# Target mean nearest-neighbour distance for TaMo3S8 (P-6m2): a search over biaxial strain in the (0001) plane

Using PBE+D3(BJ) in VASP, I look for the biaxial strain in the (0001) plane at which TaMo3S8 (P-6m2) reaches a mean nearest-neighbour distance of 2.416 Å, within 0.002 Å. The settings I can compute are limited to -1.5, 0, +1.5 and +3 %.

At +1.5 %, the result is 2.427 Å. Result so far: too high. It is known that stretching a crystal usually moves its atoms apart, which points to 0 %. That run gives 2.416 Å. It matches the target of 2.416 Å within the tolerance. Search complete.